A value of the biaxial strain in the (100) plane is looked for at which the strain normal to the plane of Hf2SiGeO8 (I-4) lies within 0.200 % of 1.436 %. The calculations are done in MACE with MACE-MPA-0. The choice of settings is limited, since a run can be set up only at -2, -1, +1 and +2 %.

A value of -1.526 % is found in the first run, which is made at +2 %. The result obtained so far is too low. This can be corrected by using the fact that a crystal that is stretched in a plane usually gets thinner across it. On that basis -1 % is chosen, giving 0.771 %. From the last two runs, a straight line gives about -1.9 % for the target. The closest available setting, -2 %, is chosen, and 1.556 % is found. The target is therefore met within the tolerance, and the search ends here after three runs.